The question here: at what biaxial strain in the (110) plane does the density of Ti6Ni16Ge7 (Fm-3m) reach 7.77 g/cm³, within 0.02 g/cm³? We answer it with PET-MAD-S 1.6 calculations in UPET 0.3.1. Only the settings 0, +1.2, +2.4 and +3.6 % can actually be computed here.

Our first calculation is at 0 %, and it gives 7.98 g/cm³. We are too high at the moment. Recall that stretching a crystal usually lowers its density. Following that, we try +2.4 % next, which gives 7.76 g/cm³.

That meets the target, so we stop after two runs. An interpolation between the runs puts the exact 7.77 g/cm³ at about +2.29 %.